Among 10 crystals that contain tantalum, the aim is a Young's modulus of 185.4 GPa within 6.0 GPa. Candidates are calculated one after another with PET-OMat-S in UPET 0.3.1. Earlier calculations give the following values of volume per atom for the candidates.

```
candidate    structure  volume per atom (Å³)
TiTaRu2        Heusler                  15.3
Ti3TaSi4Ge4         C2                  15.3
TaNbCrN3          P3m1                  10.1
TaRu            P4/mmm                  16.0
Ta3Nb3Sb2          R32                  18.8
TaNiGe          P6_3mc                  14.6
Ta6GeSn           Pm-3                  18.2
TiTaCoRu          Pmmm                  14.8
TiTa3Si4         Pm-3m                  17.0
ZrTa2N3          P-6m2                  11.5
```

Since earlier results for crystals that contain tantalum show a lower Young's modulus mostly where the volume per atom is larger, the candidates are chosen with this in mind.

The search begins with TaNbCrN3, which gives 276.7 GPa. The next candidate, TiTaCoRu, has a larger volume per atom (14.8 Å³), as the last result was too high. It gives 193.0 GPa. Too high. Moving to a larger volume per atom, the next choice is TiTaRu2 (15.3 Å³), which yields 199.5 GPa. For TiTaRu2, the value moved the wrong way despite the volume per atom, which shows that the volume per atom does not decide everything. The search continues from here. Since the result is too high, the next candidate has a larger volume per atom. TaRu, with 16.0 Å³, gives 181.4 GPa. Since the result falls within the tolerance of the target, this crystal is the answer and the search ends.